Search over pressure for a chosen band gap of H2C7S6 (P-1)

Target: a band gap of 0.622 eV for H2C7S6 (P-1), within 0.020 eV. Setting varied: pressure. Each run is calculated with PBEsol+D3(BJ) in GPAW 26.7.0. The crystal structures were relaxed beforehand with a different method, HSE06+D3. Only the settings 0, 2, 4 and 6 GPa are supported for runs.

The first run, at 0 GPa, gives 1.152 eV.

With the first run at an end of the range and its value too high, only one direction is left to explore. The workflow continues with 4 GPa: 0.695 eV.

The direction was right, the step too small. Continuing to 6 GPa gives 0.575 eV.

Between 4 GPa and 6 GPa the result passes the target of 0.622 eV, but both values stay outside the tolerance and no further setting is available. The best result is 0.575 eV, at 6 GPa. A straight line through the two results reaches the target at about 5.2 GPa.